The candidates are 12 crystals that contain chlorine, and the target is an effective electron mass of 0.379 mₑ, within 0.010 mₑ. Calculations with WC in GPAW 26.7.0 treat them one at a time. Structural relaxation preceded these calculations and used r2SCAN.

The following table collects the band gap of each candidate from earlier calculations.

| candidate | structure | band gap (eV) |
|---|---|---|
| K2SnCl6 | Fm-3m | 2.410 |
| BiSeCl | Pnma | 1.579 |
| Bi4Se4I3Cl | Pm | 1.407 |
| Tl2SnCl6 | Fm-3m | 2.398 |
| K2CdCl4 | I4/mmm | 3.134 |
| Tl2CdCl4 | I4/mmm | 2.695 |
| Bi4Se4ICl3 | Pm | 1.381 |
| CaCl2 | rutile | 5.197 |
| Cs2SnCl6 | Fm-3m | 2.667 |
| Cs2CdCl4 | I4/mmm | 3.034 |
| Cd4CCl4 | I4/mmm | 0.394 |
| Bi2Se2ICl | Pmn2_1 | 1.391 |

Earlier results for crystals that contain chlorine show that those with a larger band gap mostly have a larger effective electron mass, and this guides the choice of candidates.

Bi2Se2ICl comes first and gives 0.455 mₑ.

The next candidate, Bi4Se4ICl3, has a smaller band gap of 1.381 eV, chosen because the last result was too high. Its result is 0.375 mₑ.

This crystal is the one sought, which ends the search after two runs.